Among 12 crystals that contain selenium, I looked for a bulk modulus of 77.3 GPa to within 1.0 GPa, calculating one candidate at a time with Stillinger-Weber in LAMMPS 22 Jul 2025.

Before choosing, it helps to look at the volume per atom of the candidates, which earlier calculations have already supplied. The table below gathers them.

```
candidate           volume per atom (Å³)
Cd4TeSeS2 (Pmm2)                   27.65
Zn2Cd3TeSeS3 (P1)                  24.90
Cd3HgTe2Se2 (P3m1)                 30.70
Hg5SeS4 (Imm2)                     25.68
Zn3Te2Se (P6_3mc)                  26.48
Zn2Hg2SeS3 (Pmm2)                  23.12
Zn3Cd3Te4SeS (P1)                  28.44
Zn5HgTe3Se3 (P3m1)                 26.22
Zn2TeSe (Cm)                       25.64
ZnCdHg3Te4Se (Cm)                  31.39
Zn7HgSe8 (Pm)                      23.39
Zn3CdSe2S2 (Fmm2)                  22.56
```

Among crystals that contain selenium, earlier results suggest that a larger volume per atom mostly goes with a lower bulk modulus. That gave me a way to choose.

I started with Cd3HgTe2Se2, which gives 47.2 GPa. The result is below the target, so I picked Zn3CdSe2S2, whose volume per atom is smaller at 22.56 Å³. It gives 76.9 GPa. That value is what I was looking for, so the search ends with this crystal.